# Search for a minimum direct gap target among crystals that contain gallium

The task is to find, among 13 crystals that contain gallium, one with a minimum direct gap within 0.1 eV of 2.5 eV. Each candidate requires a separate PBE calculation in VASP. Earlier calculations give the following values of formation energy for the candidates.

| candidate | structure | formation energy (eV/atom) |
|---|---|---|
| AlGa2B3N6 | P3m1 | -0.59 |
| Al3GaP4 | P-43m | -0.58 |
| Zn2Al3GaO8 | Cm | -2.30 |
| GaCuSeS | I2_12_12_1 | -0.52 |
| AlGa3Sb2P2 | Pmm2 | -0.24 |
| Sc2GaN3 | C2/m | -1.22 |
| CaGa4O7 | C2/c | -2.09 |
| Ga3InN4 | C2/m | 0.13 |
| Ga5SbAs2P2 | I-4m2 | -0.30 |
| ScAl2GaN4 | Cm | -1.16 |
| Al2GaAs2P | Imm2 | -0.47 |
| GaNO4 | P3_221 | -0.51 |
| LiGaSeS | I2_12_12_1 | -0.97 |

Rule from earlier results, limited to crystals that contain gallium: a higher formation energy mostly goes with a smaller minimum direct gap. This rule guides the choice. The first run, on GaCuSeS, yields 0.3 eV. Too low. Next: CaGa4O7, with a lower formation energy (-2.09 eV/atom). Result: 2.5 eV. This is the crystal sought. The search is complete after two runs.